To find which of 15 crystals that contain yttrium reaches a band gap of 4.293 eV within 0.200 eV, calculations with PBEsol in VASP 6.6.1 are made candidate by candidate. The table below summarises the formation energy of the candidates, known from earlier calculations.

\begin{tabular}{lrr}
\hline
candidate & structure & formation energy (eV/atom) \\
\hline
YGe2 & P6/mmm & -0.57 \\
Y2Ni3S2 & R-3m & -0.88 \\
LaYH2O4 & Pm & -2.71 \\
Li2Y & cubic Laves & 0.12 \\
YAlIn2N4 & Cmmm & -0.64 \\
YNi2GeB2 & I4/mmm & -0.20 \\
YHfNO2 & Pmma & -2.67 \\
YScIn2N4 & Cm & -0.89 \\
Y2Si2O7 & C2/m & -3.34 \\
YFeO3 & R-3c & -2.47 \\
Y6AlGaCd2S14 & P3 & -1.60 \\
YPt2Si2 & I4/mmm & -1.09 \\
Y3ScGa2N6 & Cm & -1.25 \\
YSc5InN7 & Cm & -1.70 \\
YAl2SiGe & P3m1 & -0.43 \\
\hline
\end{tabular}

Among crystals that contain yttrium, a higher formation energy has mostly gone with a smaller band gap in earlier results, and this guides the search.

First comes YSc5InN7, with a band gap of 0.354 eV. Too low a result calls for a lower formation energy, and Y2Si2O7, with −3.34 eV/atom, gives 4.824 eV. A straight line through the last two results puts the target at a formation energy of about −3.15 eV/atom. Of those left, LaYH2O4 comes nearest (−2.71 eV/atom), and it gives 3.856 eV. The search ends here without a suitable crystal. Its guiding rule, applied to the results obtained so far, points to a formation energy between −3.34 eV/atom and −2.71 eV/atom, yet no remaining candidate lies in this interval. Closest was LaYH2O4, with 3.856 eV.